We want to find the pressure at which Ag6AsPO8 (P23) has a lattice parameter a of 6.12 Å, give or take 0.01 Å. To find it, we run PBE+D3 in VASP. Runs exist for 0, 4, 8, 12 and 16 GPa. Those are the only settings we can pick from.

At 4 GPa, the first calculation comes out at 6.03 Å.
The current value is too low. It is known that pressure usually shortens the lattice parameters. Following that, the next setting is 0 GPa, with a result of 6.12 Å.
That's close enough to 6.12 Å: 0 GPa gives 6.12 Å, and we needed two runs.